The question here is which of 9 crystals that contain oxygen has a degree of spin polarisation near the Fermi level of 49.53 %, within 2.00 %. The degree of spin polarisation near the Fermi level is calculated for one candidate at a time with PBEsol in GPAW. For each candidate, the mean nearest-neighbour distance is already known from earlier calculations and is given in the following table.

\begin{tabular}{lrr}
\hline
candidate & structure & mean nearest-neighbour distance (Å) \\
\hline
Ba2WMoO6 & Fm-3m & 2.162 \\
Ba2MnHgO4 & P4/mmm & 2.244 \\
Sr2CoWO6 & Fm-3m & 2.100 \\
NbVO4 & I-4m2 & 1.969 \\
KFeO2 & Fd-3m & 2.206 \\
Ba2CoMoO6 & Fm-3m & 2.127 \\
TiFeO3 & R3c & 1.927 \\
CrPbO4 & Cmmm & 1.949 \\
BaSrCo2O6 & P-6m2 & 2.046 \\
\hline
\end{tabular}

Among crystals that contain oxygen, a larger mean nearest-neighbour distance has mostly gone with a lower degree of spin polarisation near the Fermi level in earlier results, and the choice of candidates follows this.

First, CrPbO4 is calculated, giving a degree of spin polarisation near the Fermi level of 98.01 %.

Too high a result points to a larger mean nearest-neighbour distance, and Ba2CoMoO6, at 2.127 Å, is calculated next, yielding 99.47 %.

With Ba2CoMoO6, the result departs from the target rather than approaching it, so mean nearest-neighbour distance does not account for everything. The search proceeds. Next comes KFeO2, chosen for its larger mean nearest-neighbour distance of 2.206 Å because the last result was too high, and it yields 48.78 %.

The tolerance is satisfied, which identifies this crystal as the one the search was looking for.